The question is at which strain along [100] under uniaxial stress the transverse strain of IrO2 (rutile) reaches -0.5 %, within 0.1 %. I answered it with r2SCAN calculations in the unnamed plane-wave code. The only settings I can do runs at are -2, -1, +1 and +2 %.

First I tried +2 %. That gives -0.9 %.

The current value is too low. I went to +1 % because a crystal that is stretched in one direction usually shrinks across it, and that run returned -0.4 %.

That meets the target within the tolerance, after two runs.